### Finding the share of Co replaced by Ni at which MnAlCo2 (Heusler) reaches a target maximum lasting d-shell moment

At which share of Co replaced by Ni does the maximum lasting d-shell moment of MnAlCo2 (Heusler) reach 3.193 μB, within 0.005 μB? We answer this with PBEsol+DMFT calculations in w2dynamics 1.1.5 on the bands of Quantum ESPRESSO 7.5. We did not relax the structures again. They had been relaxed with PBEsol before. The calculations assume a paramagnet at 600 K. The choice is limited to 0, 6.25, 12.5 and 25 %. A run at a setting in between is not possible.

Our first calculation is at 12.5 %. It yields 3.241 μB. The result is too high, and one run cannot tell us which way to move. At 25 % we get 3.286 μB. This moved away from the target. The next run is at 0 %, on the other side. The result is 3.191 μB. The value matches 3.193 μB within the tolerance, and no further run is needed.